Searching sheets that contain selenium for a chosen electron affinity

The task is to find, among 8 sheets that contain selenium, one with an electron affinity of 4.68 eV, give or take 0.06 eV. Each candidate is calculated in turn with TPSS in VASP. These calculations start from structures relaxed with PBE+D3(BJ).

The following table shows the band gap of each candidate. These values come from earlier calculations.

| candidate | form | band gap (eV) |
|---|---|---|
| InSe | 3 layers | 0.95 |
| SnSeS | 2 layers | 0.95 |
| SnSe2 | 4 layers | 0.63 |
| Bi2Se3 | turned 180°, Se over Bi | 0.59 |
| In2SeS | 2 layers | 1.34 |
| WSeS | single layer | 1.70 |
| BiSbTeSe2 | single layer | 0.98 |
| MoSe2 | single layer | 1.57 |

For sheets that contain selenium, the band gap and the electron affinity tend to move in opposite directions. Earlier results show that a larger band gap mostly means a smaller electron affinity. The search follows that hint.

1. The first calculation is for SnSeS. It yields 5.27 eV.
2. That is too high, so the next candidate should have a larger band gap. The choice is MoSe2, whose band gap is 1.57 eV. It gives 3.79 eV.
3. The result is too low. The next pick is BiSbTeSe2, with a smaller band gap of 0.98 eV. It returns 4.66 eV.

The result falls within the tolerance. This is the crystal the search set out to find.